The question is which of 14 crystals of space group Ima2 has a volume per atom of 17.5 Å³, to within 0.7 Å³. We answer it with PET-OMat-S calculations in UPET, one candidate at a time.

For every candidate, the mean atomic mass is already known and appears in the following table.

```
candidate    mean atomic mass (u)
Ba2In2O5                    64.92
AlGa2InAsP3                 56.14
ZnCd3SeS3                   72.22
GaAlAs2                     61.64
MgSnN2                      42.76
Al2CO                       20.49
GaInTeSe                    97.78
SiGe5Sn2                    78.58
In2SbAs                    106.58
MgSiN2                      20.10
MgGeN2                      31.24
SiO2                        20.03
MnFeB                       40.53
MgSnSb2                     96.63
```

Earlier results for crystals of space group Ima2 show that those with a higher mean atomic mass mostly have a larger volume per atom, and this trend guides the choice among the candidates. The first candidate, In2SbAs, gives 33.1 Å³. Being above the target, this points to a crystal with a lower mean atomic mass, and MgSnN2, at 42.76 u, yields 17.3 Å³. This crystal therefore matches the target of 17.5 Å³, and the search stops after two runs.